The elastic constant C13 of crystals of space group P3m1 and the choice of a crystal

Among 11 crystals of space group P3m1, one with an elastic constant C13 of 172.1 GPa, within 6.0 GPa, is sought. Candidates are calculated one at a time with MACE-MPA-0 in MACE 0.3.16.

Earlier calculations give the mean nearest-neighbour distance of each candidate, as listed in the table below.

```
candidate,mean nearest-neighbour distance (Å)
Al3CuAg,2.523
HfV2CN2,2.114
AlNiRh,2.474
HfTiCN,2.210
CaZnCdS3,2.498
NbCdSb2,2.790
BeHg2Te3,2.665
ScAgSO,2.248
Zn3HgSe2S2,2.447
ZrNbWC3,2.233
HfVN2,2.147
```

For crystals of space group P3m1, earlier results show that a larger mean nearest-neighbour distance mostly goes with a lower elastic constant C13, and this guides the choice.

1. First, Al3CuAg is calculated, giving 55.8 GPa.
2. The result is too low, which points to a smaller mean nearest-neighbour distance. The next candidate is therefore HfTiCN, with a mean nearest-neighbour distance of 2.210 Å, and it gives 100.0 GPa.
3. Since the result is too low, HfV2CN2 is taken next, with its smaller mean nearest-neighbour distance of 2.114 Å. It gives 191.1 GPa.
4. A linear estimate from the last two results places the target near a mean nearest-neighbour distance of 2.134 Å. The closest remaining candidate is HfVN2 (2.147 Å), which gives 169.8 GPa.

The crystal sought is thus found, its value meeting the target of 172.1 GPa within the tolerance.